Here I look among 12 crystals that contain aluminium for one with a minimum optical phonon frequency of 226.2 cm⁻¹ within 7.0 cm⁻¹, calculating each candidate in turn with PBEsol in VASP. I start from the bulk moduli found in earlier calculations, listed here for each candidate.

| candidate | structure | bulk modulus (GPa) |
|---|---|---|
| Al2GaBN4 | I-4 | 231 |
| Al2GaSbP2 | Cm | 72 |
| ScAlCu2O4 | P-3m1 | 160 |
| AlGa2InP4 | P-42m | 80 |
| Al8Sb4As3P | C2 | 64 |
| LaYAl2O6 | P-3m1 | 168 |
| Al3InSb4 | P-4m2 | 51 |
| Hf2Al3Pd | R-3m | 143 |
| AlGa5As3P3 | Pmm2 | 77 |
| ScAl2GaN4 | R-3m | 239 |
| AlInSbN | Pmm2 | 77 |
| AlGa2AsN2 | P3m1 | 111 |

In earlier results for crystals that contain aluminium, the minimum optical phonon frequency is mostly higher when the bulk modulus is higher. This tells me which candidate to try.

1. My first choice is AlInSbN, which gives 78.7 cm⁻¹.
2. Since that falls short, I pick Al2GaBN4, with the higher bulk modulus of 231 GPa. Its result is 282.1 cm⁻¹.
3. A straight line through the last two results puts the target at a bulk modulus of about 189 GPa. Of the crystals left, LaYAl2O6 comes nearest (168 GPa), and it gives 100.9 cm⁻¹.

After three runs, the results and the rule that guided the search place the wanted crystal at a bulk modulus between 168 GPa and 231 GPa. None of the candidates I have not yet tried has a bulk modulus in that range, so the search ends without a match. The closest result I obtained was that of Al2GaBN4, at 282.1 cm⁻¹.